The aim is to establish, by r2SCAN calculations in VASP 6.6.1, the strain along [010] under uniaxial stress at which the volume per atom of HfO2 (Pca2_1) equals 10.929 Å³ to within 0.007 Å³. The settings that can be calculated are -3, -2, -1 and 0 %. Values in between cannot be run.

At 0 % the result is 10.977 Å³. It is known that stretching a crystal usually gives it more volume. As the present value is too high, the next run uses -1 %, which returns 10.929 Å³. This is within tolerance of the target, so the search ends after two runs.